Finding the biaxial strain in the (0001) plane that gives PtO2 (CdI2 type) a chosen band gap

Our task is to find the biaxial strain in the (0001) plane at which PtO2 (CdI2 type) has a band gap of 1.30 eV, within 0.02 eV. Calculations with PBE+D3(BJ), run in VASP 6.6.1, will answer it. The choice is restricted to 0, +1.2, +2.4 and +3.6 %, since these are the only settings at which a run can be made.

The search opens with a run at +2.4 %, which gives 1.11 eV. The value is too low, but from one run we cannot tell the direction. So we try +3.6 %, which gives 1.01 eV.

A straight line through the last two runs reaches the target at about +0.1 %. The nearest setting available is 0 %, which gives 1.31 eV. That is close enough to the target of 1.30 eV, so we stop.